Search for the pressure that brings the lattice parameter c of GeSb2Te2Se2 (Imm2) to 11.67 Å, within 0.01 Å. The values are calculated with PBEsol in the unnamed code. The calculations can be done at 0, 0.5, 1 and 2 GPa and at no other setting.

At 0 GPa, the first run gives 11.74 Å. Because pressure usually shortens the lattice parameters and the current value is too high, the next setting to try is 0.5 GPa. This yields 11.67 Å. This lies within the tolerance. The search ends.